Target: a surface energy of 1.171 J/m², within 0.040 J/m². Candidates: 16 films that contain aluminium. Each is calculated with EAM in LAMMPS, one at a time.

The mean nearest-neighbour distance of each candidate is known from earlier calculations:

| candidate | crystal structure | film | mean nearest-neighbour distance (Å) |
|---|---|---|---|
| TiAl(110) | P4/mmm | 14.0 Å | 2.81 |
| TiAl2(010) | Cmmm | 12.1 Å | 2.81 |
| Al2Cu3(001) | C2/m | 12.7 Å | 2.51 |
| Al2Pd(111) | antifluorite | 13.7 Å | 2.57 |
| Al4Ag3(100) | C2/m | 17.2 Å | 2.83 |
| AlPb(100) | C2/m | 10.6 Å | 2.96 |
| AlCu(100) | C2/m | 12.9 Å | 2.56 |
| Al2CoNi(100) | I4/mmm | 4.1 Å | 2.45 |
| Al4NiCu2(11-20) | R3m | 5.5 Å | 2.57 |
| TiAl4Cu(010) | Amm2 | 7.9 Å | 2.75 |
| Al3Ag(111) | Cu3Au type | 7.0 Å | 2.82 |
| AlNi(110) | CsCl type | 6.1 Å | 2.43 |
| AlCu8(110) | I4/mmm | 10.8 Å | 2.55 |
| ZrAl3(100) | I4/mmm | 10.0 Å | 2.90 |
| Al6Cu(100) | C2/m | 16.8 Å | 2.63 |
| Al3Ni(010) | Pnma | 7.4 Å | 2.42 |

Earlier results for films that contain aluminium show that those with a larger mean nearest-neighbour distance mostly have a lower surface energy. This guides the choice.

First candidate: ZrAl3(100). Result: 1.030 J/m². This is too low. A crystal with a smaller mean nearest-neighbour distance is next: Al4Ag3(100), with 2.83 Å. It gives 1.061 J/m². The value is below the target, so we pick a smaller mean nearest-neighbour distance. TiAl(110) has 2.81 Å and gives 1.177 J/m². This crystal is the one that was looked for.